Finding a crystal with a chosen minimum optical phonon frequency among crystals of space group R3m

The question here is which of 10 crystals of space group R3m has a minimum optical phonon frequency of 35.6 cm⁻¹, within 3.0 cm⁻¹. The minimum optical phonon frequency is calculated one candidate at a time with LDA in CP2K. Known values of the mean atomic mass for the candidates are collected in this table.

| candidate | mean atomic mass (u) |
|---|---|
| InBAsP | 57.9 |
| ScInN2 | 46.9 |
| GeSnBi2Te5 | 138.6 |
| AlInSbN | 69.4 |
| BiSbTe3 | 142.7 |
| ScSbSe3 | 80.7 |
| GaBAsN | 42.4 |
| AlInSbP | 73.6 |
| AlInSbAs | 84.6 |
| Ga2SeS | 62.6 |

For crystals of space group R3m, previous results indicate that the minimum optical phonon frequency is mostly lower where the mean atomic mass is higher. This trend is used to choose candidates.

The first candidate is ScSbSe3, and its minimum optical phonon frequency comes out as 59.4 cm⁻¹. This is too high, so a crystal with a higher mean atomic mass is next: AlInSbAs, whose mean atomic mass is 84.6 u. It gives 46.1 cm⁻¹. Since the value is too high, the next candidate is GeSnBi2Te5, with a higher mean atomic mass of 138.6 u. Its result is 26.9 cm⁻¹. According to the search rule and the results of the three runs made so far, the wanted mean atomic mass lies between 84.6 u and 138.6 u. None of the crystals not yet tried lies in that range. The search therefore ends without a match, the closest result being that of GeSnBi2Te5 at 26.9 cm⁻¹.